Using r2SCAN+D3(BJ)-ATM in the unnamed plane-wave code, we searched among 11 crystals that contain tantalum for one whose minimum direct gap is 4.03 eV, allowing a deviation of 0.20 eV, and calculated the candidates one by one. Previous calculations provide the mean nearest-neighbour distance for all candidates, which are summarised in the table that follows.

```
candidate,mean nearest-neighbour distance (Å)
YTaO4 (P2/c),1.9722
TaNbSe5 (P1),2.5111
LiTaS3 (R3c),2.3624
TaPBr8 (P2/m),2.4819
TaCuAg2Te4 (P-42m),2.6243
TaNbO5 (P2_1/m),1.8726
TaAsBr8 (P2/m),2.5103
TaCu3S4 (P-43m),2.3208
K3TaO8 (I-42m),1.8328
TaNbAl2O8 (Cm),1.8578
YTaSi2O8 (I-4m2),1.7128
```

Within crystals that contain tantalum, earlier results show the mean nearest-neighbour distance and the minimum direct gap moving in opposite directions for the most part, with a larger mean nearest-neighbour distance mostly meaning a smaller minimum direct gap, and this informed the order of the search.

We began with TaNbSe5 and obtained a minimum direct gap of 0.38 eV. Since the value lay below the target, the next candidate was K3TaO8, which has a smaller mean nearest-neighbour distance of 1.8328 Å, and its calculation returned 4.15 eV. With this result the sought crystal had been found, and no further candidates were examined.